Search over pressure for a target lattice parameter a of HgCdSe2 (P-4m2)

The task is to find the pressure at which the lattice parameter a of HgCdSe2 (P-4m2) reaches 4.2058 Å, within 0.0040 Å. This is determined by calculations with LDA in VASP. Permitted settings for the runs: 0, 1, 2, 3 and 4 GPa.

At 0 GPa, the calculated value is 4.2863 Å. Given that the present value is too high and that pressure usually shortens the lattice parameters, the appropriate next setting is 2 GPa. It gives 4.2417 Å.

A straight line through the last two points meets the target at about 3.6 GPa, so the next run is at 4 GPa, the nearest available setting. It gives 4.2043 Å. The deviation from the target is within the tolerance, which ends the search.

The runs described above are listed below in the order in which they were performed.

| pressure (GPa) | a (Å) |
|---|---|
| 0 | 4.2863 |
| 2 | 4.2417 |
| 4 | 4.2043 |